Finding the pressure that gives GaB3P2N2 (Amm2) a chosen density

Target: a density of 4.034 g/cm³ ± 0.005 g/cm³ for GaB3P2N2 (Amm2). Setting varied: pressure. Method: LDA, run in VASP. Only the settings 0, 1.5, 3 and 4.5 GPa are available for runs.

The search starts at 0 GPa, which gives 3.938 g/cm³.
The result so far is too low. As pressure raises the density, the search moves to 1.5 GPa, which yields 3.971 g/cm³.
By a straight line through the last two points, the target lies at about 4.4 GPa. 4.5 GPa is nearest and gives 4.033 g/cm³.
This lies within the tolerance of the target, so no further run is needed. Total: three runs.